## Finding a crystal with a set mean nearest-neighbour distance among crystals that contain germanium

Which of 14 crystals that contain germanium has a mean nearest-neighbour distance of 1.8943 Å, within 0.0300 Å? I calculate the mean nearest-neighbour distance one candidate at a time with r2SCAN in the unnamed plane-wave code. For guidance, here is the mean atomic mass of each candidate, known beforehand.

```
candidate    structure  mean atomic mass (u)
Re3Ge            Pm-3n                   158
WGeC2             P3m1                    70
ZrGeO4          I4_1/a                    38
TaGe              Cmcm                   127
MgGeN2          Pna2_1                    31
Si2Ge             C2/m                    43
Mg2HfGeSe6          R3                    77
Ge2SnN4             Pm                    46
InAg2Ge         P4/mmm                   101
Si2GeSn2          Imm2                    73
ZnGePbSe4          I-4                    94
Ti4Ni5SiGe2         C2                    55
Li2GeO3         Cmc2_1                    22
VSiGe           P4/nmm                    51
```

I rely on a trend from earlier results for crystals that contain germanium: those whose mean atomic mass is higher mostly have a mean nearest-neighbour distance that is larger.

1. The first candidate is Mg2HfGeSe6, and its mean nearest-neighbour distance comes out as 2.6100 Å.
2. The result is above the target. Next is Li2GeO3, whose mean atomic mass is lower at 22 u. It gives 1.8019 Å.
3. From a straight line through the two latest results, the target lies near a mean atomic mass of 28 u. MgGeN2, with 31 u, is closest and gives 1.9104 Å.

This is the crystal I was looking for, so the search ends here.